Selecting from crystals of two elements by minimum direct gap

Using LDA in ABINIT 10.8.3, the minimum direct gap is calculated for candidates from 11 crystals of two elements in turn until one lies within 0.09 eV of 2.37 eV. The crystal structures were relaxed with PBE+D3(BJ) before these calculations. Each candidate's mean atomic mass is known beforehand and is given in the table below.

```
candidate,mean atomic mass (u)
TiCl4 (P2/c),38
WS2 (P6_3/mmc),83
SiS2 (I-42d),31
In2S3 (R-3m),65
CuI (wurtzite),95
MgCl2 (R-3m),32
Bi2S3 (R-3m),103
SnSe2 (CdI2 type),92
HfS2 (Pa-3),81
Sb2S3 (P-3m1),68
V2O5 (P-1),26
```

The candidates are crystals of two elements. For such crystals of two elements, earlier results link a higher mean atomic mass with a smaller minimum direct gap in most cases. The choice relies on this link. MgCl2 is calculated first and gives 5.20 eV. Since the value is above the target, a crystal with a higher mean atomic mass is chosen next. This is WS2 (83 u), which gives 1.81 eV. Joining the two most recent results by a straight line indicates a mean atomic mass of about 75 u. Among those left, HfS2 (81 u) lies nearest and gives 0.52 eV. For HfS2, the result departs from the rule of thumb and moves away from the target. Factors besides mean atomic mass play a role here. The search proceeds. To bring the value up, TiCl4 is calculated next, with a lower mean atomic mass of 38 u. It yields 2.33 eV. With this result the target of 2.37 eV is met, and the search stops after four runs.